Out of 11 crystals of space group Ima2, I wanted one whose transverse speed of sound came to 1.9 km/s within 0.1 km/s. I ran PET-OMat-S calculations in UPET 0.3.1, one candidate after another.

The mean nearest-neighbour distance of each candidate was already known from earlier calculations:

```
candidate   mean nearest-neighbour distance (Å)
CoNiB                                     2.119
MnFeB                                     2.126
InCuSe2                                   2.484
AlGaBiP                                   2.500
Al3GaSbAs3                                2.510
HfNbSi                                    2.667
AlCuSn                                    2.680
FeCoB                                     2.129
HfMoSi                                    2.617
FeNiB                                     2.135
HfWSi                                     2.613
```

I relied on a trend seen in earlier results for crystals of space group Ima2: a larger mean nearest-neighbour distance mostly came with a lower transverse speed of sound.

I started with HfNbSi, which gave 3.1 km/s. That was too high, so I took a crystal with a larger mean nearest-neighbour distance next: AlCuSn, with a mean nearest-neighbour distance of 2.680 Å. It gave 1.9 km/s. The result was within the tolerance, so the search among the crystals ended here after two runs.